Search over 11 calcium-doped crystals. Target change in volume per atom: 1.42 % within 0.10 %. Each candidate is a separate PET-OMat-S calculation in UPET 0.3.1.

The following table gives the distance to the site's neighbours of each candidate. All values come from earlier calculations.

```json
[
  {"candidate": "ScNi2", "crystal structure": "cubic Laves", "defect": "Ca-doped, cell of 24 atoms", "mean distance to neighbours (Å)": 2.9502},
  {"candidate": "LaHg2", "crystal structure": "P6/mmm", "defect": "Ca-doped, −3% biaxial strain in the (0001) plane, cell of 36 atoms", "mean distance to neighbours (Å)": 3.5136},
  {"candidate": "BaMg2", "crystal structure": "P6_3/mmc", "defect": "Ca-doped, cell of 36 atoms", "mean distance to neighbours (Å)": 3.8400},
  {"candidate": "BaCuRuAs2", "crystal structure": "I-4m2", "defect": "Ca-doped, cell of 25 atoms", "mean distance to neighbours (Å)": 3.3837},
  {"candidate": "ScAl3O6", "crystal structure": "R3", "defect": "Ca-doped, cell of 40 atoms", "mean distance to neighbours (Å)": 2.2991},
  {"candidate": "BaY2O4", "crystal structure": "spinel", "defect": "Ca-doped, cell of 56 atoms", "mean distance to neighbours (Å)": 2.3372},
  {"candidate": "Sc3In2N5", "crystal structure": "C2/m", "defect": "Ca-doped, cell of 30 atoms", "mean distance to neighbours (Å)": 2.3956},
  {"candidate": "Cs3La3Si2I4", "crystal structure": "Cc", "defect": "Ca-doped, cell of 24 atoms", "mean distance to neighbours (Å)": 3.0217},
  {"candidate": "LaMg3", "crystal structure": "Fm-3m", "defect": "Ca-doped, cell of 32 atoms", "mean distance to neighbours (Å)": 3.1925},
  {"candidate": "Na2TaO3", "crystal structure": "C2/m", "defect": "Ca-doped, cell of 36 atoms", "mean distance to neighbours (Å)": 2.3856},
  {"candidate": "Y3Ge5", "crystal structure": "P-62c", "defect": "Ca-doped, cell of 32 atoms", "mean distance to neighbours (Å)": 3.1778}
]
```

The search relies on earlier results for calcium-doped crystals. In these, the change in volume per atom is mostly smaller where the distance to the site's neighbours is larger.

Starting candidate: Ca-doped BaCuRuAs2, with -2.26 %.

The result is below the target. Ca-doped ScAl3O6 has a smaller distance to the site's neighbours (2.2991 Å) and is tried next. It gives 1.37 %.

The target was 1.42 %. This crystal meets it. No further candidates are needed.